**Finding the thickness of a film with (110) faces that gives Si2N2O (Cmc2_1) a chosen mean nearest-neighbour distance**

The aim is to find the thickness of a film with (110) faces at which Si2N2O (Cmc2_1) has a mean nearest-neighbour distance of 1.6611 Å, to within 0.0010 Å. Each trial setting is calculated with PBEsol using VASP 6.6.1. Runs are available at 4.7, 9.4, 14.1 and 18.8 Å and at no other settings.

We begin at 9.4 Å and obtain 1.6558 Å. The value lies below the target. One point does not show the direction of change, so we try 4.7 Å next and get 1.6381 Å. Since the last step took us away from the target, the next setting is 14.1 Å, on the other side. It gives 1.6606 Å. The result is close enough to the target of 1.6611 Å, and no further runs are needed.